# Which strain along [001] under uniaxial stress brings TiO2 (P4_2/mnm) to the set volume per atom

Target: a volume per atom of 10.626 Å³ for TiO2 (P4_2/mnm), within 0.004 Å³, to be reached by adjusting the strain along [001] under uniaxial stress. Runs use PBE in the unnamed plane-wave code. We can run at -2.4, -1.6, -0.8 and 0 %, nothing in between.

A first calculation at −2.4 % yields 10.569 Å³. Current result too low, and stretching a crystal usually gives it more volume, so the search moves to −1.6 %. Result: 10.597 Å³. Following a straight line through the last two runs, about −0.77 % should hit the target. At −0.8 %, the nearest setting available, the result is 10.624 Å³. The search ends with this run, as the result lies within the tolerance.

Table of these runs, chronological:

```
strain (%)  volume per atom (Å³)
−2.4                      10.569
−1.6                      10.597
−0.8                      10.624
```